**The mean nearest-neighbour distance of crystals of three elements: locating a crystal with a wanted value**

The task is to find which of 9 crystals of three elements has a mean nearest-neighbour distance of 2.40 Å, within 0.03 Å. For this, the mean nearest-neighbour distance of one candidate after another is calculated with PBEsol, using VASP.

The mean atomic mass of each candidate is already known and is listed in the following table.

```
candidate,mean atomic mass (u)
ZrMoO5 (Pmn2_1),38.2
CrMoO6 (Pmm2),30.5
SrCaSi (Pnma),51.9
TaWMo4 (Cmme),124.8
ScAlN2 (P-6m2),25.0
Mn3Cd2Fe3 (P-6m2),69.6
VCo2Ni (R-3m),56.9
Sb2TeS2 (I4_1md),87.0
CoAsS (P2_13),55.3
```

The choice of candidates can be guided by earlier results for crystals of three elements. In those, the mean nearest-neighbour distance was mostly larger when the mean atomic mass was higher.

First, CoAsS is calculated, and a value of 2.27 Å is found.

The result lies below the target. For this reason Mn3Cd2Fe3 is taken next, as its mean atomic mass is higher (69.6 u). A value of 2.41 Å is obtained.

The target, 2.40 Å, is met within the tolerance, so the search ends with this crystal after two runs.